A minimum direct gap of 1.383 eV, within 0.020 eV, is targeted for SiGe2 (C2/c) by varying the thickness of a hydrogen-capped film with (001) faces. All runs were made in GPAW with HSE06@PBE. Prior to these calculations, the geometries were relaxed using another method, r2SCAN. Only a fixed set of settings can be used for the runs, namely 6.5, 9.7, 12.9 and 16.2 Å.

A first calculation was made at 9.7 Å, giving 1.586 eV. Because the value lies above the target and the direction is unknown after one run, a run at 12.9 Å followed. It gives 1.465 eV.

The change was in the right direction but too small, so the next run was made further on, at 16.2 Å. This gives 1.393 eV. The result is close enough to the target of 1.383 eV, and three runs were needed in total.